Search for the biaxial strain in the (0001) plane that gives Al2PN (R3m) a target volume per atom

The question is at which biaxial strain in the (0001) plane the volume per atom of Al2PN (R3m) reaches 15.2 Å³, within 0.1 Å³. Calculations with PBEsol in VASP answer it. Runs are possible only at the following settings: -2.4, -1.2, 0, +1.2 and +2.4 %.

At 0 %, the first run gives 14.9 Å³.

Status: the value is too low. Known relation: stretching a crystal usually gives it more volume. Next setting: +2.4 %. Result: 15.5 Å³.

By a straight line through the last two points, the target lies near +1.2 %. +1.2 % is the nearest setting available. It yields 15.2 Å³.

With 15.2 Å³, the run at +1.2 % matches the target of 15.2 Å³. No further runs are needed.